The goal is a lattice parameter a of 4.365 Å for TiSi2GeO8 (P-1), give or take 0.004 Å. The question is what pressure gets there. We use rigid-ion Morse calculations in LAMMPS 22 Jul 2025 to find out. Runs were possible at a fixed set of settings only. These were 0, 4, 8, 12 and 16 GPa.

We start at 0 GPa. The result is 4.388 Å. The current value is too high. Here the physics helps, since pressure usually shortens the lattice parameters. The next setting is therefore 8 GPa. It gives 4.342 Å. Fitting a straight line to the last two runs gives about 4.0 GPa. So the next run is at 4 GPa. It gives 4.364 Å. That is within the tolerance, and the search ends.